Search among films that contain nitrogen for a wanted minimum direct gap

This search went through 13 films that contain nitrogen to find one with a minimum direct gap of 1.101 eV, within 0.100 eV, with the minimum direct gap obtained for each candidate in turn from r2SCAN calculations in the unnamed code.

Before the search began, we collected the mean nearest-neighbour distance of each candidate from earlier calculations, as shown in the table.

```
candidate	crystal structure	film	mean nearest-neighbour distance (Å)
Al2GaInN4(100)	I-4	9.0 Å	1.871
ZnAlNO(100)	Pca2_1	5.5 Å	1.782
ScN(001)	rock salt	6.8 Å	2.194
Sc4InN5(110)	I4/mmm	4.5 Å	2.146
AlBN2(010)	Pmc2_1	15.1 Å	1.657
ZrZnN2(11-20)	P3m1	9.8 Å	1.971
Sr2NF(001)	Fd-3m	7.9 Å	2.547
Ca2VN3(001)	C2/c	17.2 Å	1.981
YSc2N3(001)	Cmcm	4.7 Å	2.136
AlGa3P2N2(010)	Cm	5.3 Å	1.992
Sc5AlN6(100)	C2/m	19.9 Å	2.160
Si2N2O(010)	Cmc2_1	11.0 Å	1.646
AlN(110)	zinc blende	12.4 Å	1.854
```

Earlier results for films that contain nitrogen showed that those with a larger mean nearest-neighbour distance mostly had a smaller minimum direct gap, and this guided the choice of candidates.

First, Sc5AlN6(100) was calculated, giving a minimum direct gap of 0.470 eV. That was too low, so a crystal with a smaller mean nearest-neighbour distance came next: AlGa3P2N2(010), whose mean nearest-neighbour distance was 1.992 Å. It gave 1.231 eV. With the result too high, we chose YSc2N3(001), whose mean nearest-neighbour distance of 2.136 Å was larger. Its calculation gave 1.054 eV. That result matched 1.101 eV within the tolerance, so the search stopped after three runs.